## Target band gap of Ti2AlCuO6 (R3) via control of strain along [1-100] under uniaxial stress

This search determines the strain along [1-100] under uniaxial stress that brings the band gap of Ti2AlCuO6 (R3) to 0.97 eV, within 0.01 eV. Calculations use PBE and are performed in the unnamed code. Runs are available only at the following settings: -3, -2, -1 and 0 %.

The initial calculation at -3 % yields 0.94 eV.

The initial run, at the outermost available setting, gave a value that is too low. One side of the range is left. -2 % is tried next and yields 0.97 eV.

The search is terminated: the tolerance is satisfied after two runs.